### Finding the pressure that gives W (bcc) a wanted Fermi velocity

The question here is which pressure gives W (bcc) a Fermi velocity of 8.610 ×10⁵ m/s, within 0.009 ×10⁵ m/s. We calculate the Fermi velocity with LDA, using ABINIT. Only the settings 0, 2, 4 and 8 GPa are open to us for calculations.

The first run, at 0 GPa, gives 8.429 ×10⁵ m/s. I start at one end of the range, and the result falls short. This leaves settings on one side only. With 4 GPa, the value becomes 8.522 ×10⁵ m/s. Drawing a straight line through the last two results, we place the target at about 7.8 GPa. At 8 GPa, the nearest setting we can use, the result is 8.610 ×10⁵ m/s. This lies within the tolerance of the target, so the search ends after three runs.